Determination of the biaxial strain in the (001) plane that yields a prescribed volume per atom in MnFeNi3Pd3 (P4mm)

For MnFeNi3Pd3 (P4mm), the biaxial strain in the (001) plane giving a volume per atom of 12.36 Å³ within 0.01 Å³ is searched for, using PBEsol as implemented in VASP. The settings considered here are restricted to -1.5, -1, -0.5 and 0 %.

An initial run is made at 0 % and results in 12.50 Å³.

It is known that stretching a crystal usually gives it more volume. With the current value too high, the calculation was therefore repeated at -0.5 %, which yielded 12.46 Å³.

From a straight line through the two most recent results, the target is expected at about -1.75 %. The run is made at -1.5 %, the nearest available setting, and gives 12.36 Å³.

The result is therefore sufficiently close to the target of 12.36 Å³, and no further runs were needed.